The question for TiSn2S6 (single layer) is which biaxial strain in its plane gives an ionisation energy of 6.305 eV within 0.010 eV. Runs with PBEsol in GPAW settle it. The setting can take the values -1.5, -0.75, 0, +0.75 and +1.5 %, and runs at intermediate settings are not possible.

Starting from 0 %, the calculation returns 6.367 eV. The first value is too high, and one point gives no direction. The run at -0.75 % returns 6.306 eV. The result is close enough to 6.305 eV, and no further runs are needed.